**The maximum atomic spin moment of Mn5Fe5Si2B4 (Cm) and the biaxial strain in the (001) plane needed to hit the target**

To see where the maximum atomic spin moment of Mn5Fe5Si2B4 (Cm) comes to 1.824 μB within 0.010 μB, I varied the biaxial strain in the (001) plane and calculated each case with PBEsol in VASP. Runs are possible only at -3, -2, -1 and 0 %.

My first run, at 0 %, gave 1.908 μB. The value from my first run was too high, and that run had used the last setting available in that direction. That left one side only, so I tried −1 % and got 1.818 μB. Close enough to the target, so I stopped here. Exactly 1.824 μB should be reached near −0.93 %, interpolating between the results.